# Share of C replaced by N and the heat capacity at 300 K of HfC (rock salt)

Calculations with PBEsol in VASP were used to find at which share of C replaced by N the heat capacity at 300 K of HfC (rock salt) came to 19.65 J/(K·mol of atoms), within 0.05 J/(K·mol of atoms). No runs were possible at settings other than 0, 25, 50, 75 and 100 %.

A first run was made at 100 %, giving 20.00 J/(K·mol of atoms). The value from the first run, made at the edge of the available settings, was too high. This left settings on one side only. 75 % came next and gave 19.67 J/(K·mol of atoms). This met the target within the tolerance. In all, two runs were made.